Mean nearest-neighbour distance of Co3IrSi4 (R3) as a function of shear strain between [0001] and [1-100]

Target for Co3IrSi4 (R3): mean nearest-neighbour distance of 2.308 Å, tolerance 0.001 Å. The setting varied is shear strain between [0001] and [1-100]. Calculations use r2SCAN in VASP 6.6.1. Only 0, +1.5, +3 and +4.5 % are open for calculation.

Run 1: 0 %, result 2.323 Å. Starting at an end of the range gave a value that was too high. That leaves settings on one side only. The next run uses +3 % and gives 2.316 Å. The step went the right way but too little. At +4.5 % the result is 2.308 Å. That meets the target of 2.308 Å within tolerance. Search closed after three runs.

Below is each run from this entry, listed in the order it was made.

```
strain (%),mean nearest-neighbour distance (Å)
0,2.323
3,2.316
4.5,2.308
```